Among 16 crystals of space group I-42d, we look for one with a density of 6.99 g/cm³ ± 0.10 g/cm³. Candidates are calculated one by one with LDA in CP2K. Already known for every candidate is its mean atomic mass:

| candidate | mean atomic mass (u) |
|---|---|
| GaAlAs2 | 62 |
| In2BiAs | 128 |
| InCuSe2 | 84 |
| CdSiP2 | 51 |
| Hg2TeSe | 152 |
| GeSn2N4 | 52 |
| AlCuSe2 | 62 |
| Si2GeN4 | 26 |
| AgGaS2 | 60 |
| Ga2AsP | 61 |
| GaInN2 | 53 |
| Cd2TeSe | 108 |
| Zn2TeSe | 84 |
| TlAgSe2 | 118 |
| CdCN2 | 38 |
| MgSiSb2 | 74 |

The choice uses a trend from earlier results for crystals of space group I-42d: where the mean atomic mass is higher, the density is mostly higher.

First candidate: AgGaS2, with 4.90 g/cm³.

Since the value is too low, the next candidate has a higher mean atomic mass: TlAgSe2, with 118 u. Result: 7.03 g/cm³.

This matches the target of 6.99 g/cm³, so this crystal is the one sought. The search ends after two runs.